### Strain along [100] under uniaxial stress required for a target effective hole mass in SiO2 (C2)

This record addresses the following question: at which strain along [100] under uniaxial stress does the effective hole mass of SiO2 (C2) reach 4.507 mₑ, within 0.009 mₑ? The answer is determined by calculations with revPBE+D3(BJ) in CP2K. The crystal structures were relaxed beforehand with PBE. The search is restricted to the computed settings, namely -1, 0, +1 and +2 %.

Starting at 0 %, the value obtained is 4.561 mₑ.
Being too high, the result calls for a second run. With no direction known from one run, -1 % is chosen, giving 4.649 mₑ.
From the last two points, a linear estimate puts the target at roughly +0.6 %. The nearest setting is +1 %, where the result is 4.503 mₑ.
The search therefore ends, having required three runs in total.